# ZnO (zinc blende): finding the right share of O replaced by S for a target density

Goal for ZnO (zinc blende): find the share of O replaced by S at which its density reaches 4.921 g/cm³, within 0.080 g/cm³. We calculate this with MACE-MPA-0 in MACE. The available settings are limited to 0, 25, 50, 75 and 100 %, and the answer must be sought among these.

At 25 % the first run comes out at 5.069 g/cm³. That is too high, and one run doesn't show which way to go, so we tried 50 % next. It gives 4.684 g/cm³. The target of 4.921 g/cm³ falls between the results for 25 % and 50 %, two neighbouring settings, but neither is within the tolerance. The closest is 25 %, at 5.069 g/cm³. A straight line between the two results reaches 4.921 g/cm³ at about 35 %.